Finding the biaxial strain in the (0001) plane that gives WMoTe2S2 (P3m1) the wanted band gap

At what biaxial strain in the (0001) plane does WMoTe2S2 (P3m1) reach a band gap of 0.74 eV, within 0.01 eV? To find out, I run calculations with HSE06@PBE in GPAW 26.7.0. All structures had first been relaxed using PBE+D3(BJ). For reference, the settings that can be run are 0, +1.5, +3 and +4.5 %. Values in between cannot be computed directly.

The first run, at +4.5 %, gives 0.54 eV. The value from the first run, taken at an end of the range, was too low. The settings left to try all lie on the same side of it. Of these, +3 % is next, with a result of 0.74 eV. This lies within the tolerance of the target, so the search ends here.